### Finding the biaxial strain in the (001) plane that gives ZnSe (zinc blende) a target strain normal to the plane

I want the biaxial strain in the (001) plane at which the strain normal to the plane of ZnSe (zinc blende) reaches -1.7 %, within 0.2 %. I calculate it with r2SCAN+D3(BJ) in VASP 6.6.1. Runs are possible at -1.5, -0.75, +0.75 and +1.5 % only.

Starting point -1.5 %. Result: 1.8 %.

The value so far is too high. Since a crystal that is stretched in a plane usually gets thinner across it, I moved to -0.75 %, which gave 0.9 %.

The last two points, joined by a straight line, put the target near +1.42 %. Closest available: +1.5 %. It gives -1.8 %.

That is within the tolerance, so I stop here.